The aim is to find the shear strain between [100] and [001] at which the mean nearest-neighbour distance of Al3Ga3AsP5 (P1) reaches 2.391 Å, to within 0.001 Å. This is determined from calculations with GFN1-xTB in tblite 0.8.0. Runs can be carried out at 0, +1.5, +3 and +4.5 %, and nowhere in between.

The first run, at 0 %, gives 2.403 Å. A value above the target from the first run, taken at an end of the range, leaves only one direction open. Next in that direction is +1.5 %, with a result of 2.400 Å.

This moved towards the target but fell short. A run further on, at +3 %, gives 2.396 Å. A linear estimate from the last two runs puts the target at roughly +4.9 %. The closest setting available is +4.5 %, and it gives 2.391 Å. This lies within the tolerance, so the search ends here.